## An ionisation energy target and a screen of films that contain selenium

The question is which of 10 films that contain selenium has an ionisation energy of 6.078 eV, within 0.060 eV. The ionisation energy is calculated with PBE+D3 in CP2K, one candidate at a time. For the structures themselves, a prior relaxation with PBE was used.

The table below lists the band gap of each candidate, as known from earlier calculations.

<table>
<tr><th>candidate</th><th>crystal structure</th><th>film</th><th>band gap (eV)</th></tr>
<tr><td>CuBiTeSe(010)</td><td>Pmc2_1</td><td>4.4 Å</td><td>0.80</td></tr>
<tr><td>Sb4Te3Se3(110)</td><td>C2/m</td><td>7.0 Å</td><td>0.85</td></tr>
<tr><td>MgCdSe2(11-20)</td><td>P3m1</td><td>8.6 Å</td><td>2.10</td></tr>
<tr><td>Cd5Te2Se2S(11-20)</td><td>R3m</td><td>4.5 Å</td><td>2.04</td></tr>
<tr><td>ZnCdTeSe(11-20)</td><td>R3m</td><td>8.8 Å</td><td>1.48</td></tr>
<tr><td>BaSeS(010)</td><td>Cc</td><td>9.9 Å</td><td>1.14</td></tr>
<tr><td>Bi3SbTe5Se(010)</td><td>Cm</td><td>4.3 Å</td><td>1.47</td></tr>
<tr><td>InCuSe2(110)</td><td>I-42d</td><td>6.2 Å</td><td>0.86</td></tr>
<tr><td>Cd3HgSe2S2(010)</td><td>Cm</td><td>4.3 Å</td><td>2.08</td></tr>
<tr><td>Si5Se2O8(001)</td><td>–</td><td>9 Å, Se at the surface</td><td>2.37</td></tr>
</table>

Earlier results for films that contain selenium show that those with a larger band gap mostly have a higher ionisation energy, which helps guide the choice.

1. A first run on InCuSe2(110) yields 5.144 eV.
2. Too low. Moving to a larger band gap, the next candidate is ZnCdTeSe(11-20) at 1.48 eV, giving 5.353 eV.
3. To bring the value up, MgCdSe2(11-20) is next, as its band gap is larger (2.10 eV). The result is 6.052 eV.

It falls within the tolerance, so the crystal has been found.